Finding the share of P replaced by As that gives LuScP2 (P4/mmm) its target lattice parameter c

We want the share of P replaced by As at which the lattice parameter c of LuScP2 (P4/mmm) comes to 5.545 Å, give or take 0.009 Å. Calculations with PET-MAD-S 1.6 in UPET 0.3.1 should tell us. Keep in mind that the calculations can only be done at 0, 25, 50, 75 and 100 %.

First up is 25 %, giving 5.464 Å. This falls short of the target, but from one run the direction is unclear. A run at 75 % gives 5.524 Å. A straight line through the last two runs reaches the target at about 93 %. The nearest available setting is 100 %, which gives 5.569 Å. The search ends without a match. 75 % and 100 % are neighbouring settings whose results bracket 5.545 Å, yet both miss the tolerance. Best available: 75 %, with 5.524 Å. Interpolating linearly between them gives about 87 %.